# Determination of the share of Mn replaced by Fe giving a set volume per atom for Mn3Co2Ni7 (P2/m)

We seek the share of Mn replaced by Fe that brings the volume per atom of Mn3Co2Ni7 (P2/m) to 11.336 Å³, within 0.010 Å³, using MACE-MPA-0 calculations in MACE. Restriction: the setting is limited to 0, 33.3, 66.7 and 100 %.

At 0 %, the first run gives 11.428 Å³. Since the first run already sat at an end of the range and came out too high, every remaining candidate lies on one side of it. Next: 66.7 %. Result: 11.258 Å³.

Estimate (straight line, last two runs): 36 %. Available setting closest to it: 33.3 %, with 11.336 Å³. That meets the target of 11.336 Å³ within the tolerance, so no further run is needed.